### Screening of crystals that contain cadmium by elastic constant C33

A crystal with an elastic constant C33 of 139 GPa (tolerance 4 GPa) is sought among 14 crystals that contain cadmium. Each candidate is calculated in turn, using PET-OMat-S in UPET.

The volume per atom of each candidate, taken from earlier calculations, is listed below.

| candidate | volume per atom (Å³) |
|---|---|
| Cd3Cu7Ag2 (P-4m2) | 15.06 |
| CdHg6Te4Se3 (R3m) | 34.21 |
| Mg4CdO5 (I-4m2) | 13.13 |
| MgCd2HgS4 (P3m1) | 25.57 |
| Zn2CdTeS2 (P3m1) | 25.06 |
| Cd4HgS5 (R3m) | 26.31 |
| Cd3Ag2Au3Pd4 (P-3m1) | 17.60 |
| Be3Cd2TeS4 (R3m) | 20.06 |
| HgCdTe2 (P3m1) | 36.69 |
| BeCd4Te4Se (R3m) | 32.23 |
| BeCd3O4 (I-42m) | 13.71 |
| BaCd2Sb2 (P-3m1) | 33.66 |
| Cd5Te4Se (R3m) | 35.02 |
| Be2Cd3TeS4 (I-4m2) | 22.51 |

Among crystals that contain cadmium, earlier results indicate that a larger volume per atom mostly goes with a lower elastic constant C33. The choice of candidates was guided by this.

Starting with Cd4HgS5, an elastic constant C33 of 87 GPa is obtained. Below target, hence a candidate with a smaller volume per atom: Cd3Cu7Ag2 (volume per atom 15.06 Å³) gives 125 GPa. The value falls short of the target. A smaller volume per atom is chosen, that of Mg4CdO5 (13.13 Å³), giving 139 GPa. This result meets the target of 139 GPa, so the crystal sought has been found, after three runs.